Here the search runs over 9 crystals that contain strontium: the aim is a band gap of 2.28 eV, within 0.06 eV, and each candidate is calculated on its own with PBEsol+U in Quantum ESPRESSO 7.5. Before any of these values were calculated, the structures were relaxed using PBEsol. For every candidate, the mean atomic mass is known in advance:

| candidate | structure | mean atomic mass (u) |
|---|---|---|
| BaSrTi2O6 | Fm-3m | 41.7 |
| BaSrVGaO6 | F-43m | 44.2 |
| BaSrTi2O6 | I4mm | 41.7 |
| Sr2HfTiO6 | I4/m | 49.8 |
| Sr2VGaO6 | Fm-3m | 39.2 |
| BaSrHf2O6 | Fm-3m | 67.8 |
| Sr2ZrTiO6 | P4mm | 41.0 |
| Sr2TiO4 | I4/mmm | 41.0 |
| BaSrHfTiO6 | I-4 | 54.7 |

The choice is guided by what earlier results show for crystals that contain strontium: those with a higher mean atomic mass mostly also have a larger band gap. We start with BaSrHf2O6, which gives 3.73 eV. To bring the value down, the next choice has a lower mean atomic mass: Sr2HfTiO6, at 49.8 u, giving 2.97 eV. The last result is too high. Going to a lower mean atomic mass means Sr2ZrTiO6, with 41.0 u, and its result is 2.29 eV. With that result, the search has found its crystal, after three runs.